For TiTa (P3m1), the question is which pressure yields a lattice parameter c of 14.38 Å within 0.01 Å. Calculations with PBEsol, carried out in GPAW, provide the answer. Calculations are available only at the following settings: 0, 1.5, 3 and 6 GPa.

A first calculation at 0 GPa gives a value of 14.47 Å. The current value is too high, and the physics offers a clear guide here: pressure usually shortens the lattice parameters. Following this, the search turns to 1.5 GPa, where the value is 14.42 Å. A straight line through the last two runs reaches the target at about 2.7 GPa. The nearest available setting is 3 GPa, which gives 14.37 Å. The value falls within the tolerance, and the search stops here, having used three runs.